## Searching crystals of the Cu3Au type for a given Fermi velocity

The task is to find, among 12 crystals of the Cu3Au type, one whose Fermi velocity is 4.013 ×10⁵ m/s within 0.200 ×10⁵ m/s. The Fermi velocity comes from LDA+SOC calculations in Elk 10.4.9, run for one candidate at a time. These runs start from structures that had already been relaxed with PBEsol. Every candidate has a known mean atomic mass, shown in the following table.

```json
[
  {"candidate": "Ni3Sn", "mean atomic mass (u)": 73.7},
  {"candidate": "TaIr3", "mean atomic mass (u)": 189.4},
  {"candidate": "LuTl3", "mean atomic mass (u)": 197.0},
  {"candidate": "TiZn3", "mean atomic mass (u)": 61.0},
  {"candidate": "Ni3Ge", "mean atomic mass (u)": 62.2},
  {"candidate": "YTl3", "mean atomic mass (u)": 175.5},
  {"candidate": "NbIr3", "mean atomic mass (u)": 167.4},
  {"candidate": "LaPd3", "mean atomic mass (u)": 114.5},
  {"candidate": "NbZn3", "mean atomic mass (u)": 72.3},
  {"candidate": "LaTl3", "mean atomic mass (u)": 188.0},
  {"candidate": "ZrIr3", "mean atomic mass (u)": 167.0},
  {"candidate": "MnZn3", "mean atomic mass (u)": 62.8}
]
```

For crystals of the Cu3Au type, earlier results link a higher mean atomic mass to a higher Fermi velocity in most cases. This is used to pick the next candidate. For LaTl3, the first candidate, the result is 4.977 ×10⁵ m/s. The last result lies above the target. Going to a lower mean atomic mass, the choice is ZrIr3 with 167.0 u, giving 4.986 ×10⁵ m/s. The result for ZrIr3 moved away from the target, against the rule of thumb, so the mean atomic mass is not all that matters here. The search goes on. To bring the value down, the next candidate has a lower mean atomic mass: LaPd3 (114.5 u). The result is 7.387 ×10⁵ m/s. LaPd3 broke the rule of thumb and moved the result away from the target, so more than the mean atomic mass is involved. The search continues. To bring the value down, the next candidate has a lower mean atomic mass: TiZn3 (61.0 u). The result is 3.611 ×10⁵ m/s. From the last two results, the linear estimate is a mean atomic mass of about 66.7 u. Among those left, MnZn3 is nearest with 62.8 u. It gives 4.071 ×10⁵ m/s. This is close enough to 4.013 ×10⁵ m/s, and the search ends here after five runs.